## Selection of a candidate from crystals that contain zirconium on the basis of formation energy

This section describes a search among 10 crystals that contain zirconium for a formation energy of −3.1416 eV/atom (tolerance 0.1000 eV/atom). Candidates were calculated sequentially with SevenNet-l3i5 in SevenNet.

For all candidates, the mean atomic mass is available beforehand, as listed below.

| candidate | structure | mean atomic mass (u) |
|---|---|---|
| Zr2TiN3 | P-3m1 | 45.39 |
| Zr3Cu4Pb2 | P-62m | 104.70 |
| Zr3TiO8 | Amm2 | 37.46 |
| ZrO2 | I4_1/amd | 41.07 |
| ZrTi2C | Cmmm | 49.74 |
| ZrNbPb2O6 | P4mm | 69.45 |
| PbZrO3 | P4mm | 69.28 |
| Zr2HfN3 | C2/m | 67.16 |
| ZrTiSn2O6 | Amm2 | 47.25 |
| Ba2ZrSnO6 | P4/mmm | 58.06 |

Earlier results for crystals that contain zirconium show that those with a higher mean atomic mass mostly have a higher formation energy, and this trend was used to guide the choice of candidates.

For ZrTi2C, taken first, the result is −0.5191 eV/atom. Being above the target, this result points to a lower mean atomic mass. Zr3TiO8, with 37.46 u, was therefore calculated next and gives −3.1781 eV/atom. This crystal is therefore the one sought, and the search ends here.